The thickness of a film with (110) faces needed for a chosen mean nearest-neighbour distance in NaC (I4_1/acd)

For NaC (I4_1/acd), which thickness of a film with (110) faces brings the mean nearest-neighbour distance to 1.8989 Å, within 0.0006 Å? We calculate it with PBE, using GPAW. Only 4.8, 7.2, 9.6 and 12 Å are possible settings for a run here.

The first calculation is at 9.6 Å, and it gives 1.8999 Å.

This is above the target, and one run is not enough to know which way to move. At 4.8 Å the result is 1.8828 Å.

With the target between 4.8 Å and 9.6 Å, we pick 7.2 Å in the middle range and get 1.8985 Å.

That lands within the tolerance around the target 1.8989 Å, and we stop.